Target minimum direct gap for Zn3HgS4 (P3m1): search over biaxial strain in the (0001) plane

The aim is to find the biaxial strain in the (0001) plane at which Zn3HgS4 (P3m1) has a minimum direct gap of 1.932 eV, to within 0.002 eV. Calculations use G0W0@r2SCAN in VASP 6.6.1. Before these calculations, all structures were relaxed with a different method, r2SCAN. The available runs cover -2, -1, 0, +1 and +2 % and no other settings.

The first run, at 0 %, gives 1.916 eV. The first value is too low, and one point gives no direction. The run at -1 % returns 1.885 eV. Since the last step moved away from the target, we try +1 % on the other side. The result is 1.932 eV. That meets the target of 1.932 eV within the tolerance. The search ends after three runs.

The table below lists all runs described above, in the order in which they were made.

| strain (%) | minimum direct gap (eV) |
|---|---|
| 0 | 1.916 |
| -1 | 1.885 |
| 1 | 1.932 |